Objective: find the strain along [11-20] under uniaxial stress at which the transverse strain of InSe (R3m) reaches 0.29 %, within 0.06 %. Method: PBE+D3(BJ) calculations in VASP 6.6.1. Calculations can be carried out for -2, -1, +1 and +2 % only, and at no other setting.

Starting at +2 %, the calculation gives -0.58 %. Status: too low. Because a crystal that is stretched in one direction usually shrinks across it, the search moves to -1 %, which yields 0.27 %. This satisfies the tolerance, so no further runs are needed. Total: two runs.